### The pressure that gives HfSeS (C2/m) a chosen maximum zone-centre phonon frequency without LO shift

The maximum zone-centre phonon frequency without LO shift of HfSeS (C2/m) should come to 323 cm⁻¹, within 1 cm⁻¹. The pressure that achieves this is sought with rev-vdW-DF2 in CP2K. Runs are possible only at 0, 1.5, 3, 4.5 and 6 GPa.

Starting at 6 GPa yields 325 cm⁻¹.

Already at an end of the range, the first run gave a value that is too high. That leaves settings on one side only. Next is 4.5 GPa, which gives 320 cm⁻¹. No setting hits the target. 4.5 GPa and 6 GPa are neighbours, and 323 cm⁻¹ lies between their results, but neither result is within the tolerance. Closest is 6 GPa, with 325 cm⁻¹. A straight line between the two reaches 323 cm⁻¹ at about 5.4 GPa.